At which pressure does the density of Sr2TiNbO6 (P4/mmm) come to 5.25 g/cm³, within 0.02 g/cm³? Calculations with SevenNet-0 in SevenNet 0.13.0 answer this. Calculations can be carried out for 0, 4, 8 and 16 GPa only, and at no other setting.

A first calculation at 16 GPa returns 5.68 g/cm³. Status: too high. Because pressure raises the density, the search moves to 4 GPa, which yields 5.38 g/cm³.

By a linear estimate, the target lies at about -1.2 GPa. Running at the nearest available setting, 0 GPa, gives 5.25 g/cm³. The result meets the target of 5.25 g/cm³ within tolerance. The search ends after three runs.